**Locating a chosen formation energy within crystals of space group F-43m**

Which of 11 crystals of space group F-43m has a formation energy of -2.6760 eV/atom, within 0.1000 eV/atom? To answer this, I calculated the formation energy of one candidate after another with PBEsol in ABINIT. Earlier calculations provide the mean nearest-neighbour distance for each candidate, as listed in the following table.

```
candidate	mean nearest-neighbour distance (Å)
HfSi5N8	1.86
CsRbTl2Cl6	2.89
TiAlNiCu	2.55
CsRbAl2Cl6	2.65
BaSrHfNbO6	2.20
Mg4SiGeO8	1.82
TaRuWMo	2.72
ZnIn4CdO8	2.12
TaRuW2	2.72
MgIn4CdO8	2.13
LiMgPdSn	2.79
```

I picked the next candidate using a trend seen in earlier results for crystals of space group F-43m, where those with a larger mean nearest-neighbour distance mostly also have a higher formation energy.

For the first candidate, HfSi5N8, the calculation gives -1.1316 eV/atom.

Since the result exceeds the target, the next candidate has a smaller mean nearest-neighbour distance. I took Mg4SiGeO8 (1.82 Å) and obtained -2.6137 eV/atom.

The search therefore ends here, with this crystal as the one sought.